PBE calculations in GPAW 26.7.0 are used to find the biaxial strain in the (100) plane at which the minimum optical phonon frequency of GeO2 (rutile) equals 158.33 cm⁻¹ to within 2.00 cm⁻¹. Runs are available at 0, +0.8, +1.6 and +2.4 % and at no other settings.

Starting at +1.6 %, we get a result of 161.90 cm⁻¹. The result is too high, but a single run says nothing about which way to go. A second run at +0.8 % gives 153.27 cm⁻¹. The search ends without a match. The target of 158.33 cm⁻¹ falls between the results of +0.8 % and +1.6 %, which are adjacent among the available settings, yet neither comes within the tolerance. Of the two, +1.6 % is closer, at 161.90 cm⁻¹, and linear interpolation puts the target near +1.27 %.